A target mean nearest-neighbour distance of 2.221 Å, with a tolerance of 0.002 Å, is set for BeSnP2 (I-42d). The required thickness of a film with (110) faces is located by calculations with r2SCAN+D3(BJ) in the unnamed code. Calculations can be carried out at 3.8, 5.7, 7.6 and 9.5 Å and at no other settings.

A value of 2.226 Å results from the initial run at 7.6 Å.

A second run at 3.8 Å is needed, because the first value is too high and one run gives no direction. It yields 2.191 Å.

The target is enclosed by the runs at 3.8 Å and 7.6 Å, so 5.7 Å is calculated next and gives 2.222 Å.

The tolerance is met, and the search is concluded after three runs.